Calculations with PBEsol in Quantum ESPRESSO were used to establish the share of Sr replaced by Ba at which SrCl2 (fluorite) attained a Grüneisen parameter of 1.765, with a tolerance of 0.006. The grid of settings comprised 0, 25, 50, 75 and 100 % only.

The search began at 0 %, where the value was 1.830.
A value that was too high came from the first run, which used an extreme setting. The remaining settings all lay on one side, so 25 % was taken next, with a result of 1.818.
The change was in the right direction but insufficient. Continuing to 75 % gave 1.766.
The value was within the tolerance, and the search was complete after three runs.